The task is to find the biaxial strain in the (001) plane that gives CoNi2Cu (P4mm) a volume per atom of 11.15 Å³ within 0.02 Å³. Each run is a MACE-MPA-0 calculation in MACE. The set of possible settings is fixed: -3, -2, -1 and 0 %.

The first run, at 0 %, gives 11.19 Å³. So far the value is too high. The next setting follows from the fact that stretching a crystal usually gives it more volume, which points to -1 %. Its result is 11.08 Å³. The target of 11.15 Å³ lies between the results for the neighbouring settings -1 % and 0 %, but neither is within the tolerance. The closer one is 0 %, at 11.19 Å³. A straight line between the two results reaches the target at about -0.4 %.